Calculations with PBEsol, performed with VASP, are used to establish at which thickness of a film with (001) faces the ionisation energy of Mg2ZnO3 (Immm) comes to 4.419 eV within 0.002 eV. Prior to these calculations, the structures had been relaxed with PBE. The settings open to calculation are restricted to 4.5, 9.1, 13.6 and 18.1 Å.

At 18.1 Å, the first run yields 4.430 eV.

A value that is too high was obtained in the first run, which used the end point of the range of settings. The remaining settings all lie on one side of it, and 9.1 Å is taken next. It gives 4.418 eV. With this result the target of 4.419 eV is reached within the tolerance, and the search is ended.